Choice of thickness of a hydrogen-capped film with (10-10) faces for a target ionisation energy of SnC (wurtzite)

The ionisation energy of SnC (wurtzite) should reach 4.500 eV, within 0.010 eV. The thickness of a hydrogen-capped film with (10-10) faces needed for this is found by LDA calculations in CP2K. Structural relaxation preceded these calculations and was done with PBEsol. Results can be obtained for 6.1, 9.2, 12.3 and 15.4 Å, but not for intermediate or other settings.

At 12.3 Å, the first run yields 4.438 eV.

This is too low, and one run does not show which way to go. A second run at 15.4 Å gives 4.406 eV.

The direction was wrong. A run on the other side, at 9.2 Å, gives 4.498 eV.

This lies within the tolerance, and the search is complete.